Finding the biaxial strain in the (001) plane that gives FeB (Pnma) a chosen in-plane stress

In this search, the setting that changes is the biaxial strain in the (001) plane, and the goal is an in-plane stress of 6.670 GPa for FeB (Pnma), within 0.800 GPa. All runs use MACE-MPA-0 in MACE 0.3.16. Only the following settings can be computed: -2, -1, +1 and +2 %.

The search opens at -1 %, with a result of -5.069 GPa.

It is known that more stretching needs more tensile stress. Because the result obtained so far is too low, the next run uses +1 %, and it yields 4.462 GPa.

Still short of the target, we push on to +2 %. The run there yields 8.363 GPa.

The search ends without a match. Between +1 % and +2 %, which sit next to each other among the available settings, the result passes through 6.670 GPa, but neither run lands close enough. Of the two, +2 % comes nearest, at 8.363 GPa. Interpolating in a straight line suggests the target would be reached at about +1.6 %.

For reference, all the runs mentioned so far are collected here in the order they were made.

| strain (%) | in-plane stress (GPa) |
|---|---|
| -1 | -5.069 |
| 1 | 4.462 |
| 2 | 8.363 |